### Finding a crystal with a set formation energy among crystals that contain bismuth

The goal is a formation energy of -1.37 eV/atom, to within 0.09 eV/atom, among 10 crystals that contain bismuth. Candidates are calculated one after another with PBE in GPAW.

Already available for every candidate is its mean atomic mass:

| candidate | mean atomic mass (u) |
|---|---|
| Ca2TaBiO6 (Pmm2) | 57 |
| Ag2Au7Sn2Bi (P3m1) | 170 |
| InGeBiTe4 (I-4m2) | 130 |
| Sr2Pb2Bi2AsCl3 (Cm) | 119 |
| AlGa5BiAs5 (P3m1) | 80 |
| Au2Bi (cubic Laves) | 201 |
| LaAl2BiO6 (I-42m) | 50 |
| NaTi2BiO6 (C2/m) | 42 |
| Sn4Bi3SbO14 (R-3m) | 66 |
| NaBiO2 (C2/c) | 66 |

Earlier results for crystals that contain bismuth show that those with a higher mean atomic mass mostly have a higher formation energy. This guides the choice of candidates. We start with Ca2TaBiO6 and obtain -2.37 eV/atom. The result is below the target. We move to a higher mean atomic mass and take InGeBiTe4 (130 u), which gives -0.08 eV/atom. Linear estimate: mean atomic mass ≈ 89 u. Closest remaining candidate: AlGa5BiAs5, at 80 u. Result: -0.27 eV/atom. The result is above the target. We move to a lower mean atomic mass and take Sn4Bi3SbO14 (66 u), which gives -1.43 eV/atom. This crystal matches the target value -1.37 eV/atom, so the search stops after four runs.